At which biaxial strain in the (100) plane does the strain normal to the plane of HfO2 (C2/m) come to -1.657 %, within 0.200 %? This was determined from PET-OMAD-S calculations performed in UPET 0.3.1. Runs are available at -1.6, -0.8, +0.8 and +1.6 % and at no other settings.

We began at +0.8 %, which yielded -0.804 %. The next setting, +1.6 %, was selected on physical grounds: the value so far was too high, and a crystal that is stretched in a plane usually gets thinner across it. This run gave -1.573 %. With this value inside the tolerance, the search was concluded.